Solution: a crystal among crystals of space group Cm with a set effective electron mass

We search 9 crystals of space group Cm for an effective electron mass of 0.098 mₑ, allowing 0.020 mₑ. The candidates are calculated one after another with PBEsol, using Quantum ESPRESSO. For each candidate the minimum direct gap is already known from earlier calculations:

| candidate | minimum direct gap (eV) |
|---|---|
| AlB3P4 | 0.659 |
| Al2In2BAs5 | 0.338 |
| Sc2AlGaS6 | 0.776 |
| Ga2Se2S | 0.639 |
| Li4SiGeO6 | 4.497 |
| Zn2Cd3Se2S3 | 0.921 |
| Li7AgO4 | 2.139 |
| Sc2SiSnO7 | 4.088 |
| Al4GaBN6 | 3.829 |

Among crystals of space group Cm, a larger minimum direct gap mostly goes with a larger effective electron mass, according to earlier results. We use this to choose the next candidate.

1. Our first choice is Sc2AlGaS6, and its effective electron mass is 0.397 mₑ.
2. The result is above the target. We therefore turn to a crystal with a smaller minimum direct gap, namely Al2In2BAs5 (0.338 eV), and obtain 0.083 mₑ.

Since this result lies within the tolerance, this crystal is the one sought.